## Finding the pressure at which Zn2GeSbP (P4mm) attains a chosen volume per atom

I sought the pressure at which the volume per atom of Zn2GeSbP (P4mm) reaches 20.144 Å³ within 0.100 Å³, using MACE-MPA-0 calculations in MACE 0.3.16. Calculations can be carried out only at the following settings: 0, 1.5, 3 and 6 GPa.

I started the search at 0 GPa, which gave 22.487 Å³.
Given that pressure lowers the volume per atom, and that the value so far was too high, the appropriate next setting was 1.5 GPa. At this setting I found 21.806 Å³.
A linear estimate from the last two runs places the target near 5.2 GPa. I therefore ran at 6 GPa, the closest setting available, and obtained 20.141 Å³.
With this value inside the tolerance, I stopped the search after three runs in total.